I tried to determine the biaxial strain in the (001) plane at which MnIr (P4/mmm) reaches a density of 15.210 g/cm³, allowing a deviation of 0.020 g/cm³. All runs were done with PET-OMat-S in UPET. I could only run the calculations at 0, +0.5, +1 and +1.5 %.

I began with a run at +0.5 %, which gave 15.333 g/cm³.

Because stretching a crystal usually lowers its density, and my value was too high, I tried +1.5 % next and obtained 15.110 g/cm³.

Using the last two runs for a linear estimate, I expected the target at roughly +1.05 %. At +1 %, the closest setting I had, the result was 15.221 g/cm³.

That is close enough to the target of 15.210 g/cm³, and the search ended after three runs.